This section finds the biaxial strain in the (010) plane at which the volume per atom of NaLiIr2O4 (P2/m) comes to 10.46 Å³, within 0.04 Å³, using calculations with PBE in SIESTA. Calculations are available only at -2.4, -1.2, 0, +1.2 and +2.4 %.

Starting at 0 %, the result is 10.84 Å³. The value found up to this point is too high. Stretching a crystal usually gives it more volume, so the search moves to −2.4 %, where the result is 10.48 Å³. That is close enough to the target of 10.46 Å³, and the search stops here.